For Al2GaP3 (Cc), which biaxial strain in the (010) plane gives a mean nearest-neighbour distance of 2.3782 Å within 0.0010 Å? Calculations with PET-MAD-S 1.6+D3(BJ) in UPET decide. Only the settings 0, +1.2, +2.4 and +3.6 % are available for calculation.

First result, at 0 %, is 2.3548 Å. The value is too low. Given that stretching a crystal usually moves its atoms apart, the appropriate next setting is +1.2 %. The run with +1.2 % gives 2.3627 Å. The last two runs, joined by a straight line, put the target near +3.6 %. Run at +3.6 %, the closest available: 2.3785 Å. This is close enough to the target, and the search ends here after three runs.